**Matching a required band gap within crystals that contain beryllium**

Which of 13 crystals that contain beryllium has a band gap of 6.410 eV, within 0.200 eV? The band gap is calculated with PBE+D3(BJ) in Quantum ESPRESSO 7.5, one candidate at a time.

Earlier calculations provide the mean nearest-neighbour distance listed below for each candidate.

\begin{tabular}{lrr}
\hline
candidate & structure & mean nearest-neighbour distance (Å) \\
\hline
BeSO4 & I-4 & 1.511 \\
BeIBr & Ima2 & 2.264 \\
BeCl2 & fluorite & 2.567 \\
CaBe2As2 & P-3m1 & 2.422 \\
Be3CS & P3m1 & 1.903 \\
BeCl2 & CdI2 type & 2.248 \\
BeBr2 & Ibam & 2.189 \\
Be4I5Br3 & P1 & 2.284 \\
K2Be2SbAs & P-6m2 & 2.695 \\
Li2Be2SbAs & P-6m2 & 2.457 \\
BeCl2 & Ibam & 2.027 \\
BeGeS3 & R3m & 2.241 \\
Na2Be2SbAs & P-6m2 & 2.569 \\
\hline
\end{tabular}

Among crystals that contain beryllium, those with a larger mean nearest-neighbour distance have mostly had a smaller band gap in earlier results, and the search uses this. The search starts with BeSO4, which gives 7.032 eV. The value lies above the target, so BeCl2 (Ibam) is chosen for its larger mean nearest-neighbour distance, 2.027 Å. It yields 6.503 eV. The result is within the tolerance. This crystal is the one sought, found after two runs.